Using the biaxial strain in the (0001) plane to reach a target density for ZrTiN2 (P3m1)

Suppose we need the density of ZrTiN2 (P3m1) to be 6.601 g/cm³, to within 0.007 g/cm³. At which biaxial strain in the (0001) plane does that happen? Calculations with PET-OMAD-S in UPET can tell us. Keep in mind that runs can only be done at the following settings: -0.5, 0, +0.5 and +1 %.

To begin, a run at 0 % yields 6.583 g/cm³. So far the value is too low. Since stretching a crystal usually lowers its density, the next setting should lie on the side this points to, so we try −0.5 %. It gives 6.617 g/cm³. The search ends without a match. The target of 6.601 g/cm³ lies between the results for −0.5 % and 0 %, which are neighbouring settings, but neither result is within the tolerance. The closer one is −0.5 %, with 6.617 g/cm³. A straight line between the two results reaches the target at about −0.26 %.